This search runs through 11 crystals of space group R-3m, one calculation at a time, until one has a minimum optical phonon frequency of 126.43 cm⁻¹, within 4.00 cm⁻¹. All calculations use r2SCAN in VASP.

The mean atomic mass needs no new calculation, since it is known for every candidate. Here it is.

```
candidate  mean atomic mass (u)
KYO2                         40
SrHgO2                       80
Ba2NCl                       81
SrZrN2                       52
ScTlSe2                     102
InHg                        158
LuAgO2                       79
CoPdO2                       49
ZrHfC2                       73
MgHf                        101
CdSiN2                       42
```

Among crystals of space group R-3m, a higher mean atomic mass has mostly gone together with a lower minimum optical phonon frequency in earlier results, and the search makes use of this.

Starting with InHg, we find a minimum optical phonon frequency of 62.07 cm⁻¹. This is too low, so the next candidate should have a lower mean atomic mass: MgHf, with 101 u. It gives 112.41 cm⁻¹. Following a straight line through the latest pair of results gives a mean atomic mass of about 85 u. At 81 u, Ba2NCl is the closest candidate left, and it gives 65.69 cm⁻¹. Contrary to what the mean atomic mass suggested, Ba2NCl takes the result further from the target. The rule of thumb has its limits, and we carry on. To bring the value up toward the target, we take CdSiN2, with a lower mean atomic mass of 42 u. Its result is 129.23 cm⁻¹. The target of 126.43 cm⁻¹ has now been reached closely enough, and this crystal ends the search after four runs.